The task: find, among 13 crystals that contain hydrogen, a crystal whose density is 2.8 g/cm³ within 0.2 g/cm³. We run r2SCAN+rVV10 in the unnamed plane-wave code, one candidate at a time.

Listed below is the known mean atomic mass for each of the candidates.

```
candidate  structure  mean atomic mass (u)
CsAsH4        P4/mmm                 35.31
Li2TlH3         R-3m                 36.88
BaH2           P-3m1                 46.45
LuH2        fluorite                 59.00
CsH        rock salt                 66.96
SnH2        I4_1/amd                 40.24
HgH2        I4_1/amd                 67.54
NaH         P6_3/mmc                 12.00
BaTeH6           R-3                 33.87
InSbH6          Amm2                 30.33
BaAlSiH         P3m1                 48.35
CaSiH6        P4/mmm                  9.28
SrSiH6          Amm2                 15.22
```

Earlier results for crystals that contain hydrogen show that those with a higher mean atomic mass mostly have a higher density. We use this to choose the next candidate.

We start with NaH: 1.2 g/cm³. Too low, which points to a higher mean atomic mass. InSbH6, at 30.33 u, gives 3.1 g/cm³. Too high, which points to a lower mean atomic mass. SrSiH6, at 15.22 u, gives 2.8 g/cm³. That is close enough to 2.8 g/cm³. This crystal is the answer, and the search took three runs.